Selecting from crystals that contain zirconium by maximum zone-centre phonon frequency without LO shift

We seek a crystal among 17 crystals that contain zirconium with a maximum zone-centre phonon frequency without LO shift of 276.46 cm⁻¹, within 20.00 cm⁻¹. The maximum zone-centre phonon frequency without LO shift is computed for one candidate at a time. The calculations use PET-MAD-S 1.6 in UPET. From earlier calculations we have the following bulk moduli.

```
candidate          bulk modulus (GPa)
ZrHf5 (P-6m2)                   82.10
ZrTi2WSi8 (Amm2)               140.13
Zr2NbV2Re (C2/m)               138.19
ZrCuN2 (P3m1)                  204.25
Zr3Hf3CN5 (Cm)                 239.02
Zr2SnN4 (Imma)                 210.21
ZrTa2SiC4 (P3m1)               190.06
ZrNb4C2N3 (R-3m)               252.15
ZrHfN2F2 (P-4m2)               222.83
Zr4HfTi3Si8 (Pm)               132.81
Zr3Nb2C5 (I4/mmm)              233.19
ZrCdN2 (R-3m)                  180.81
Zr4HfC2N3 (Cm)                 213.40
ZrWSi4 (F222)                  158.08
MgZrInIr (F-43m)               127.80
Zr2Nb2C3N (R-3m)               235.61
ZrO2 (P4_2/mnm)                206.17
```

Earlier results for crystals that contain zirconium show a pattern. Those with a higher bulk modulus mostly have a higher maximum zone-centre phonon frequency without LO shift. This guides the choice.

The first calculation is for ZrCdN2. It yields 580.27 cm⁻¹.

The value is too high. We choose MgZrInIr, whose bulk modulus is lower, at 127.80 GPa. It returns 282.56 cm⁻¹.

This crystal meets the target of 276.46 cm⁻¹. The search stops here.